## Target volume per atom of SnO2 (P4_2/mnm) and the corresponding biaxial strain in the (001) plane

The question is at which biaxial strain in the (001) plane the volume per atom of SnO2 (P4_2/mnm) comes to 12.440 Å³, within 0.030 Å³. It was answered by calculations with PBE using VASP. Calculations can be performed only at the following settings: -2, -1, 0, +1 and +2 %.

A first run was made at 0 % and gave 12.617 Å³.

Because stretching a crystal usually gives it more volume, a value that is too high indicates on which side the next setting should lie. Accordingly, −2 % was tried, with a result of 12.298 Å³.

According to a straight line through the two latest results, the target lies at about −1.1 %. At −1 %, the nearest possible setting, 12.456 Å³ was obtained.

With this, the target was reached to within the tolerance after three runs in total.